The aim is to locate the biaxial strain in the (0001) plane for which MoN (NiAs type) has a Fermi velocity of 6.85 ×10⁵ m/s, accurate to 0.02 ×10⁵ m/s, and VASP calculations at the PBEsol level serve this purpose. Because runs can be performed only at -2, -1, 0, +1 and +2 %, the discussion that follows is confined to these settings.

The first run, at 0 %, gives 7.08 ×10⁵ m/s. This value is too high, and since a single run cannot show which direction to take, a second run is made at -2 %, giving 7.16 ×10⁵ m/s.

As the previous step moved away from the target, the search turns to the opposite side, at +1 %, where the result is 6.99 ×10⁵ m/s. Moving in the right direction without yet reaching the target, the search proceeds to +2 %, where the result is 6.85 ×10⁵ m/s. This value is within the tolerance of the target, so no further runs were needed, and the search was complete after four runs.

All of the runs mentioned in this section appear in the table below, listed in the order they were performed.

| strain (%) | mean Fermi velocity (×10⁵ m/s) |
|---|---|
| 0 | 7.08 |
| -2 | 7.16 |
| 1 | 6.99 |
| 2 | 6.85 |